Using VASP 6.6.1 and PBE, a series of runs was performed on GaAs (zinc blende) to locate the biaxial strain in the (111) plane at which its volume per atom equals 24.9 Å³ within 0.1 Å³. Only the following settings can be computed: -3, -1.5, 0, +1.5 and +3 %.

A first calculation at 0 % gives a value of 23.7 Å³. The result up to this point is too low. Given that stretching a crystal usually gives it more volume, the setting +3 % is taken next, and it gives 24.9 Å³. As this lies within the tolerance around the target value, 24.9 Å³, the search stops here after two runs.